This brief records a search for the shear strain between [110] and [001] that brings the mean nearest-neighbour distance of Mo (bcc) to 2.691 Å, to within 0.003 Å, using RPBE as implemented in VASP 6.6.1. The runs were restricted to 0, +1.5, +3 and +4.5 %, and no other settings can be evaluated.

At 0 %, the initial calculation yields 2.748 Å.

An extreme setting was used for the first run, and the resulting value exceeded the target. The remaining settings all lie on one side of it. Of these, +1.5 % came next and gave 2.728 Å.

The straight line through the previous two results meets the target at about +4.3 %. Taking the nearest available setting, +4.5 %, the value obtained is 2.690 Å.

The target is thereby reached within the tolerance, which ends the search after a total of three runs.